The target was a bulk modulus of 81 GPa, within 6 GPa, and the candidates were 10 crystals of the ReO3 type. I calculated them one at a time with PET-MAD-S 1.6 in UPET. The table below lists the volume per atom of each candidate, taken from earlier calculations.

| candidate | volume per atom (Å³) |
|---|---|
| InF3 | 17.637 |
| WSe3 | 29.224 |
| AlF3 | 11.655 |
| ReO3 | 13.143 |
| WO3 | 13.670 |
| TcO3 | 12.999 |
| YF3 | 20.538 |
| ScF3 | 16.368 |
| OsO3 | 12.990 |
| WS3 | 25.329 |

Among crystals of the ReO3 type, earlier results showed volume per atom and bulk modulus mostly moving in opposite directions: a larger volume per atom usually meant a lower bulk modulus. This guided the choice. The search began with AlF3, for which I got 129 GPa. That was too high, so I took a crystal with a larger volume per atom next: WO3, with a volume per atom of 13.670 Å³. It gave 220 GPa. The step to WO3 led away from the target, against expectation, so the volume per atom did not tell the whole story. The search continued. Since the value was too high, I went for WS3, with a larger volume per atom of 25.329 Å³. It came out at 120 GPa. Too high, so I moved to a larger volume per atom and tried WSe3, whose volume per atom is 29.224 Å³. The result was 80 GPa. With this crystal inside the tolerance, the search was complete after four runs.